# Crystals with the Heusler structure screened by maximum atomic spin moment

LDA calculations in FLEUR, done one candidate at a time, are used to find which of 9 crystals with the Heusler structure has a maximum atomic spin moment within 0.1 μB of 3.9 μB. The crystal structures used here had been relaxed beforehand with PBE.

For each candidate, the density of states near the Fermi level is available from earlier calculations:

```
candidate  DOS within 0.2 eV of the Fermi level (states/eV per atom)
TiMnCo2                                                         0.55
Zn2FeSi                                                         1.05
Mn2FeSi                                                         0.93
MnPd2Sb                                                         0.46
NbMn2Al                                                         0.85
MnCd2Rh                                                         0.64
FeCoNi2                                                         1.91
MnNi2Sb                                                         0.60
NbMnRu2                                                         0.79
```

We can use a trend from earlier results for crystals with the Heusler structure: those with a higher density of states near the Fermi level mostly show a smaller maximum atomic spin moment. NbMn2Al is the first candidate. Its result is 1.1 μB. Since the result is below the target, the next candidate should have a lower density of states near the Fermi level. We choose MnPd2Sb (0.46 states/eV per atom), which gives 3.9 μB. This crystal therefore meets the target of 3.9 μB, and the search is complete.